# Determination of the pressure that sets the band gap of ScGe2SbTe5 (P3m1)

This section determines the pressure for which ScGe2SbTe5 (P3m1) has a band gap of 0.36 eV, with a tolerance of 0.01 eV. The calculations were done with GPAW 26.7.0 at the LDA level. Geometry relaxation had been carried out with rev-vdW-DF2 and was not repeated here. Calculations are available only at the following settings: 0, 0.5, 1 and 2 GPa.

The first run, at 0 GPa, gives 0.42 eV.

Because the first run was made at an end setting and gave a value above the target, the search can continue on one side only. The next run uses 1 GPa and gives 0.36 eV.

The result is within the tolerance, so no further runs are needed. Total: two runs.